The aim of this search is to find which of 13 films with (010) faces has an ionisation energy of 6.410 eV, within 0.100 eV. The ionisation energy is calculated for one candidate at a time with PBE in the unnamed code.

Earlier calculations give the following values of the band gap for the candidates.

| candidate | crystal structure | film | band gap (eV) |
|---|---|---|---|
| AlTlAsP(010) | Pm | 10.4 Å | 0.873 |
| Na3ScCl6(010) | P2_1/c | 7.2 Å | 3.657 |
| Ca4LiGaAs4(010) | Cm | 6.4 Å | 0.375 |
| Sb2As2Te3S3(010) | C2/m | 4.0 Å | 1.476 |
| Sc3Al2N5(010) | Immm | 8.9 Å | 0.856 |
| Si2N2O(010) | Cmc2_1 | 5.5 Å | 2.608 |
| Mg3Zn2O5(010) | Immm | 6.4 Å | 2.311 |
| LiSbSe2(010) | P2_1/m | 11.5 Å | 0.449 |
| AlBN2(010) | Pmc2_1 | 5.0 Å | 2.089 |
| Ge2SnTe2S(010) | Cm | 4.2 Å | 1.030 |
| SnSiO4(010) | Cmmm | 16.3 Å | 1.370 |
| ScAlB2N4(010) | – | 10 Å, Sc at the surface | 1.410 |
| Mg2ZnSi3N6(010) | Cm | 4.6 Å | 1.130 |

Earlier results for films with (010) faces show that those with a larger band gap mostly have a higher ionisation energy, and this guides the choice of candidates.

The first candidate is Mg3Zn2O5(010), whose ionisation energy comes out as 5.169 eV.

Because the result is too low, a candidate with a larger band gap followed, namely Na3ScCl6(010) with 3.657 eV. The calculated value is 7.031 eV.

As the value is too high, the search moved to a smaller band gap, taking Si2N2O(010) (2.608 eV). The outcome was 6.356 eV.

This crystal is therefore the one sought, and the search is concluded after three runs.